Sought: one of 9 crystals of space group P-3m1 with a formation energy of -1.01 eV/atom, within 0.02 eV/atom. Candidates are calculated one at a time with vdW-DF-cx in VASP 6.6.1.

Earlier calculations provide the volume per atom listed below for each candidate.

```json
[
  {"candidate": "Hf2TiC3", "volume per atom (Å³)": 11.57},
  {"candidate": "Ti3MoSi2", "volume per atom (Å³)": 14.59},
  {"candidate": "CrAgTe2", "volume per atom (Å³)": 23.08},
  {"candidate": "Ti3Cu2Mo", "volume per atom (Å³)": 14.46},
  {"candidate": "CrAuTe2", "volume per atom (Å³)": 22.86},
  {"candidate": "LiCrTe2", "volume per atom (Å³)": 22.46},
  {"candidate": "Ti3Al2Mo", "volume per atom (Å³)": 15.71},
  {"candidate": "Ti3MoGe2", "volume per atom (Å³)": 15.20},
  {"candidate": "Hf2TiSi3", "volume per atom (Å³)": 17.84}
]
```

Earlier results for crystals of space group P-3m1 show that a larger volume per atom mostly goes with a higher formation energy. This guides the choice of candidates.

For Ti3MoSi2, the first candidate, the formation energy is -0.61 eV/atom. This is too high, so the next candidate has a smaller volume per atom: Hf2TiC3, with 11.57 Å³. It gives -1.01 eV/atom. This meets the target within the tolerance, so the search ends here with this crystal.